Aim: find among 11 films that contain germanium one whose ionisation energy is 8.18 eV, within 0.10 eV. Candidates are run one by one with r2SCAN+rVV10 in VASP. The geometries used here come from an earlier relaxation with r2SCAN.

The band gap of each candidate is known from earlier calculations:

| candidate | crystal structure | film | band gap (eV) |
|---|---|---|---|
| SiGe2(100) | Imma | 7.9 Å, H-capped | 1.42 |
| GeSnSeS(11-20) | R3m | 6.0 Å | 0.93 |
| Ge3Sn(11-20) | R3m | 6.3 Å, H-capped | 1.30 |
| Ge2Sn(100) | C2/m | 18.9 Å, H-capped | 0.21 |
| TiGeO4(010) | Cmmm | 6.4 Å | 2.17 |
| MgGeP2(010) | Pna2_1 | 16.3 Å | 1.63 |
| GeO2(110) | rutile | 15.6 Å | 2.14 |
| ZrGeO4(010) | Cmmm | 10.0 Å | 1.18 |
| GeSnN2(010) | Ima2 | 11.5 Å | 0.80 |
| Ge2Sb2Te5(010) | Cm | 12.0 Å | 0.61 |
| SiGe3(100) | C2/m | 19.5 Å, H-capped | 0.91 |

For films that contain germanium, earlier data show a higher ionisation energy mostly accompanying a larger band gap. That trend informs which candidate comes next.

1. Starting with ZrGeO4(010): 7.20 eV.
2. Too low. Moving to a larger band gap, we try MgGeP2(010) (1.63 eV), which gives 5.67 eV.
3. The result for MgGeP2(010) moved away from the target, against the rule of thumb, so band gap is not all that counts. The search goes on. As the result is below the target, the next candidate should have a larger band gap. TiGeO4(010), at 2.17 eV, comes out at 8.23 eV.

This crystal meets the target of 8.18 eV, so no further candidates need checking.